Searching crystals of two elements for a wanted density of states near the Fermi level

We search 8 crystals of two elements for a density of states near the Fermi level of 0.188 states/eV per atom, within 0.040 states/eV per atom. Each candidate needs its own calculation. These use r2SCAN+SOC in the unnamed code. These calculations start from structures relaxed with r2SCAN. The following table gives the known mean atomic mass of every candidate.

```
candidate   structure  mean atomic mass (u)
Pt4B             R-3m                158.23
Hf3Si2         P4/mbm                118.33
YS          rock salt                 60.48
RuB2             Pmmn                 40.90
Ta6Nb            C2/m                168.37
Pt3Rh      Cu3Au type                172.04
ScAs        rock salt                 59.94
PtSi             Pnma                111.58
```

Among crystals of two elements, a higher mean atomic mass mostly goes with a higher density of states near the Fermi level. This is known from earlier results. It guides the choice of candidates.

1. First comes Pt4B. The calculated density of states near the Fermi level is 0.602 states/eV per atom.
2. The last result is too high. We therefore try Hf3Si2, whose mean atomic mass of 118.33 u is lower. This gives 0.637 states/eV per atom.
3. The value for Hf3Si2 is further from the target than before. The mean atomic mass alone does not decide the outcome. We keep searching. We are above the target. Next is YS, with a lower mean atomic mass of 60.48 u. Its result is 0.439 states/eV per atom.
4. Too high. We move to a lower mean atomic mass and choose RuB2 (40.90 u). The result is 0.192 states/eV per atom.

The value agrees with 0.188 states/eV per atom within the tolerance. So this crystal is the one we wanted.